Finding a target band gap among crystals that contain gallium

Sought is a crystal among 12 crystals that contain gallium whose band gap is 0.8 eV (within 0.1 eV). Candidates are calculated one after the other with HSE06, using VASP 6.6.1.

Values of mean nearest-neighbour distance, known for each candidate from previous calculations, are summarised in the following table.

```
candidate	mean nearest-neighbour distance (Å)
Al2Ga2Sb3P (Cmm2)	2.515
Al3Ga2InP6 (P3m1)	2.382
GaAs (zinc blende)	2.458
Ga4Sb3P (P-43m)	2.514
Al7GaP4N4 (P1)	2.021
Zn2GaAgS4 (I-4)	2.341
GaP (rock salt)	2.555
GaInAg2O4 (P2/c)	2.053
Al4GaAsP4 (Cm)	2.375
Al3Ga5P4N4 (P1)	2.039
GaAs (rock salt)	2.664
GaAuHg2Te4 (I-4)	2.715
```

The candidates were chosen with the help of a trend seen in earlier results for crystals that contain gallium: where the mean nearest-neighbour distance is larger, the band gap is mostly smaller.

1. The first candidate is GaP, for which 0.0 eV is obtained.
2. Too low a value is found, so the search moves to a smaller mean nearest-neighbour distance. For Zn2GaAgS4, with 2.341 Å, 2.4 eV is obtained.
3. The linear estimate from the last two results is a mean nearest-neighbour distance of about 2.484 Å. The remaining candidate nearest to that is GaAs (zinc blende), at 2.458 Å, and it gave 1.4 eV.
4. Fitting a straight line to the last two results gives a mean nearest-neighbour distance of about 2.528 Å. So Al2Ga2Sb3P is next, at 2.515 Å. Its result is 0.8 eV.

The search is complete at this point. The crystal sought is this one, found after four runs.